At which biaxial strain in the (001) plane does the strain normal to the plane of MoAs (I4_1md) reach 1.0 %, within 0.1 %? Calculations with PBEsol in VASP 6.6.1 are used to answer this question. Within this study, a crystal can be computed at -1, -0.5, +0.5 and +1 % only.

A first calculation at +0.5 % yields -0.6 %. It is well established that a crystal that is stretched in a plane usually gets thinner across it. As the current result was too low, the setting -0.5 % was the sensible next choice, and it returned 0.6 %.

A linear estimate from the two most recent results points to roughly -0.83 %. The closest setting that can be used is -1 %, and it yields 1.2 %. The target of 1.0 % lies between the results for -1 % and -0.5 %, two settings that sit next to each other, and both fall outside the tolerance. The better of them is -1 %, with 1.2 %. Were a setting between them available, linear interpolation indicates it would lie near -0.83 %.